**Finding a crystal with the wanted mean nearest-neighbour distance among crystals that contain aluminium**

Which of these 12 crystals that contain aluminium reaches a mean nearest-neighbour distance of 2.214 Å, within 0.020 Å? We find out by running r2SCAN in VASP 6.6.1 on one candidate after another.

The table below gives the mean atomic mass of each candidate, which is known beforehand.

\begin{tabular}{lr}
\hline
candidate & mean atomic mass (u) \\
\hline
Al2InBP4 (Cm) & 37.94 \\
NbAlPb2O6 (Fm-3m) & 63.03 \\
GaAlAs2 (R3m) & 61.64 \\
AlGaIn2S6 (R3) & 51.87 \\
Al2In4B2Sb3As5 (C2) & 79.67 \\
Li2AlGaTeSe3 (P1) & 59.39 \\
InAlN2 (R-3m) & 42.45 \\
Al6Sb2AsP3 (Pm) & 47.77 \\
SrAl2SnO6 (I-42m) & 35.63 \\
Al6O (R-3m) & 25.41 \\
Sc4Al3N7 (R-3m) & 25.63 \\
BaZrAl2O6 (P4/mmm) & 37.85 \\
\hline
\end{tabular}

Earlier results for crystals that contain aluminium show that those with a higher mean atomic mass mostly have a larger mean nearest-neighbour distance. We use this to guide the choice. Starting with GaAlAs2, we get 2.455 Å. Since the result is above the target, we pick Al2InBP4, with a lower mean atomic mass of 37.94 u. Result: 2.208 Å. This is the crystal we were looking for, found after two runs.